Task: find the pressure at which the lattice parameter b of CuGe3Te4 (Cmmm) reaches 11.317 Å, within 0.020 Å. Calculations with PET-MAD-S 1.6 in UPET 0.3.1 answer this. Calculations can be set up at 0, 2, 4, 6 and 8 GPa and at no other settings.

Run 1 is at 0 GPa: 11.655 Å. The value is too high. Since pressure usually shortens the lattice parameters, the next run uses 2 GPa, which gives 11.523 Å. From a straight line through the last two points, the target lies near 5.1 GPa. At 6 GPa, the nearest setting, the result is 11.303 Å. With this result inside the tolerance, the search ends. It took three runs.